We searched for the pressure that brought the lattice parameter a of Mg4GaCuO6 (P2/m) to 5.18 Å, within 0.01 Å, using PBEsol calculations in VASP. The available settings were 0, 2, 4 and 8 GPa, and no runs were made at other values.

The search began with a run at 0 GPa and a result of 5.21 Å. Because pressure usually shortens the lattice parameters, a value that was too high pointed towards 4 GPa. The run at 4 GPa gave 5.18 Å. This was within the tolerance, and the search ended there.